We determine the biaxial strain in the (0001) plane at which the volume per atom of ZnS (P3m1) reaches 19.910 Å³, within 0.050 Å³, using MACE-MPA-0 calculations in MACE 0.3.16. Calculations are available only at -3.6, -2.4, -1.2 and 0 %.

A first run at 0 % returns 20.223 Å³. The value so far is too high. Since stretching a crystal usually gives it more volume, the next run used -2.4 %, which gave 19.546 Å³. A straight line through the last two runs reaches the target at about -1.1 %. The nearest available setting, -1.2 %, gives 19.883 Å³. The result meets the target of 19.910 Å³ within the tolerance, ending the search after three runs.

In order of execution, the runs are as follows.

```
strain (%)  volume per atom (Å³)
0                         20.223
-2.4                      19.546
-1.2                      19.883
```